Uniaxial stress of Cs4ZnCl6 (Im-3m) as a function of strain along [001] under uniaxial stress

The question is which strain along [001] under uniaxial stress brings the uniaxial stress of Cs4ZnCl6 (Im-3m) to 0.20 GPa, within 0.05 GPa. It is answered by PBEsol calculations carried out with GPAW 26.7.0. Runs are available at -3, -1.5, +1.5 and +3 % and at no intermediate or further settings.

At +3 %, the first calculation gives 0.46 GPa. It is known that more stretching needs more tensile stress. With the current value too high, this points to -1.5 % as the next setting. The run gave -0.23 GPa.

A linear estimate based on the last two runs gives +1.3 %. This is rounded to the nearest available setting, +1.5 %, which gives 0.23 GPa. The target is reached at +1.5 %, where the value is 0.23 GPa.